We search 13 sheets that contain bismuth for one with an energy above the bulk of 0.35 J/m², give or take 0.01 J/m², running LDA in CP2K 2026.2 for one candidate at a time.

The mean nearest-neighbour distances of the candidates come from earlier calculations and are listed below.

\begin{tabular}{lrr}
\hline
candidate & form & mean nearest-neighbour distance (Å) \\
\hline
Sn2BiSb3Te8 & 2 layers & 3.027 \\
Bi4Se5S & single layer & 2.856 \\
BiSbTe2S & 2 layers & 2.919 \\
MnBi2Te4 & 2 layers & 2.948 \\
Bi2Sb4Te3Se6 & single layer & 2.850 \\
Bi2Se3 & single layer & 2.872 \\
Bi2Se2S & 2 layers & 2.852 \\
MnBiSbTe4 & 2 layers & 2.927 \\
CdBiClO2 & 2 layers & 2.224 \\
GeBi2I2 & single layer & 3.027 \\
Bi2Sb2Te5Se & single layer & 2.938 \\
Bi5SbTe9 & single layer & 3.045 \\
NiBBiN & 2 layers & 1.865 \\
\hline
\end{tabular}

The choice follows a trend from earlier results: in sheets that contain bismuth, the mean nearest-neighbour distance and energy above the bulk mostly move in opposite directions, so a larger mean nearest-neighbour distance points to a lower energy above the bulk.

We begin the search at MnBiSbTe4, which yields 0.27 J/m². The result lies below the target. Next is Bi2Sb4Te3Se6, whose mean nearest-neighbour distance is smaller (2.850 Å), and it yields 0.30 J/m². We need a higher value and turn to CdBiClO2, with a smaller mean nearest-neighbour distance of 2.224 Å. It returns 0.86 J/m². The search ends with no match after three runs. Judging by the results and the guiding rule, the wanted mean nearest-neighbour distance lies between 2.224 Å and 2.850 Å, but the untried candidates offer nothing there. The best result remains 0.30 J/m² for Bi2Sb4Te3Se6.